## Target effective electron mass among crystals of space group Amm2

This page records a search among 9 crystals of space group Amm2 for an effective electron mass of 0.59 mₑ, with a tolerance of 0.02 mₑ. Each candidate is calculated in turn with HSE06 in VASP 6.6.1.

Earlier calculations give the following band gaps for the candidates.

```
candidate      band gap (eV)
Li8SnPbO8                3.6
AlIn3O4                  2.3
Al3InO4                  3.1
ZnCd3Te3S                0.9
ZnCd3TeSe2S              0.9
Zn4AlGaAg2Se8            2.0
Al3BP4                   1.7
VTlF8                    3.2
Li8GeSnO8                5.1
```

In earlier work on crystals of space group Amm2, the effective electron mass has generally been larger where the band gap is larger, so we pick candidates with that in mind.

A first calculation, for Al3BP4, yields an effective electron mass of 0.49 mₑ. The result is too low. Choosing a larger band gap, we take AlIn3O4, whose band gap is 2.3 eV, and get 0.23 mₑ. The result for AlIn3O4 has moved away from the target, against the rule of thumb, so the band gap is clearly not all that counts. The search continues. Since the value is too low, a crystal with a larger band gap comes next. That is Li8SnPbO8, at 3.6 eV, and it yields 0.58 mₑ. The calculation for Li8SnPbO8 gives 0.58 mₑ, which meets the target, so the search ends here after three runs.